To find a crystal with a density of 6.157 g/cm³ (tolerance 0.400 g/cm³) among 15 crystals that contain carbon, we calculated candidates individually with r2SCAN+D3(BJ)+SOC in the unnamed code.

Each candidate's mean atomic mass, known in advance, appears in the table below.

| candidate | mean atomic mass (u) |
|---|---|
| NbV5C3 (P31m) | 42.6 |
| Ti5NbC3 (P31m) | 40.9 |
| Nb2VCN2 (I4/mmm) | 46.1 |
| Hf5NbC3 (P31m) | 113.5 |
| Ta2C (R-3m) | 124.6 |
| Zr2C (R-3m) | 64.8 |
| Nb2C (Pnnm) | 65.9 |
| TiNb2CN2 (I4/mmm) | 45.6 |
| ZrNb2CN2 (I4/mmm) | 52.8 |
| Ta3NbC4 (Pm-3m) | 85.5 |
| Ta2C (Pnnm) | 124.6 |
| Mo2C (Pnnm) | 68.0 |
| Ta5NbC3 (P31m) | 114.9 |
| W2C (Pnnm) | 126.6 |
| Ta3WC4 (Pm-3m) | 96.8 |

For crystals that contain carbon, earlier results indicate that the density is mostly higher where the mean atomic mass is higher. This served as a guide in the search.

For ZrNb2CN2, the first candidate, the calculated density is 7.758 g/cm³. With the value above the target, we turned to Ti5NbC3, whose mean atomic mass is lower at 40.9 u, giving 5.187 g/cm³. Assuming a linear relation between the last two points, the target corresponds to a mean atomic mass of roughly 45.4 u. Among the candidates left, TiNb2CN2 is closest at 45.6 u, and it yields 7.216 g/cm³. Next, NbV5C3 was chosen for its lower mean atomic mass of 42.6 u, since the previous value was too high. It yields 6.321 g/cm³. No other candidates were needed, because this crystal meets the target of 6.157 g/cm³ within the tolerance.